# Selecting one of the crystals of four elements by its basal-plane lattice thermal conductivity at 300 K

Which of the 16 crystals of four elements has a basal-plane lattice thermal conductivity at 300 K within 0.90 W/(m K) of 11.78 W/(m K)? I calculated the candidates in turn with PBEsol, using the unnamed code. The mean atomic mass of each candidate is already known and is listed below.

| candidate | structure | mean atomic mass (u) |
|---|---|---|
| Al6SbAs3P2 | P3m1 | 48 |
| AlIn2Sb2As | P3m1 | 96 |
| In7Sb2As4P | R3m | 98 |
| Cu2ZnSnS4 | P-42c | 55 |
| Zn2GeSnAs4 | I-4 | 78 |
| AlIn5Sb3As3 | P3m1 | 99 |
| AlIn3As2P2 | R3m | 73 |
| Ga4SbAs2P | R3m | 73 |
| CdAg2SiTe4 | I-42m | 108 |
| In2CuAsTe2 | I-4m2 | 104 |
| AlGa2In2As5 | R3m | 77 |
| Ga6SbAs3P2 | P3m1 | 69 |
| In4SbAs2P | R3m | 95 |
| AlGaSbAs | P3m1 | 73 |
| Zn5TeSeS3 | R3m | 63 |
| Al2GaInP4 | P-4m2 | 45 |

Among crystals of four elements, a higher mean atomic mass has generally gone together with a lower basal-plane lattice thermal conductivity at 300 K in earlier results. The selection here is guided accordingly.

For the first candidate, Ga4SbAs2P, the basal-plane lattice thermal conductivity at 300 K comes out as 21.55 W/(m K).

Since the result is above the target, I chose a crystal with a higher mean atomic mass, namely AlIn2Sb2As (96 u), which gave 10.85 W/(m K).

A linear estimate from the last two results points to a mean atomic mass near 94 u. The closest remaining candidate is In4SbAs2P, at 95 u, which gives 11.14 W/(m K).

The result agrees with 11.78 W/(m K), which identifies this crystal as the one sought.